It is to be determined at which strain along [11-20] under uniaxial stress a uniaxial stress of 3.0 GPa ± 0.3 GPa is obtained for ReMoSn2S8 (P3m1). PBE+D3(BJ) calculations are run in VASP 6.6.1 for this. Only the settings -2.4, -1.2, +1.2 and +2.4 % can be used for the runs.

A first run at -1.2 % gives -1.5 GPa. It is known that more stretching needs more tensile stress. With the current value too low, the search was therefore moved to +2.4 %, which gave 3.1 GPa. The target of 3.0 GPa is reached within the tolerance. No further settings were tried.